**Setting the density of Fe6Pd5Pt (P4/mmm) through the choice of strain along [100] under uniaxial stress**

At which strain along [100] under uniaxial stress does the density of Fe6Pd5Pt (P4/mmm) reach 10.51 g/cm³, within 0.01 g/cm³? MACE-MPA-0 calculations in MACE answer this. No setting other than -2.4, -1.6, -0.8 and 0 % can be run.

The run at 0 % comes first and returns 10.47 g/cm³. The current result is too low. Because stretching a crystal usually lowers its density, the step goes to −0.8 %. It gives 10.51 g/cm³. That meets the target 10.51 g/cm³ within the tolerance. Search complete after two runs.